This section determines, by calculation with r2SCAN+rVV10 in VASP 6.6.1, the pressure that gives Be (hcp) a lattice parameter c of 3.4810 Å to within 0.0060 Å. At settings other than 0, 4, 8, 12 and 16 GPa, no runs could be done.

The calculation at 8 GPa serves as a starting point and gives 3.5078 Å. It is known that pressure usually shortens the lattice parameters. With the current value too high, the search therefore moves to 16 GPa, where the result is 3.4546 Å. A straight line through the last two runs reaches the target at about 12.0 GPa. The nearest available setting is 12 GPa, which gives 3.4802 Å. This result is close enough to the target of 3.4810 Å, so the search stops here, after three runs in total.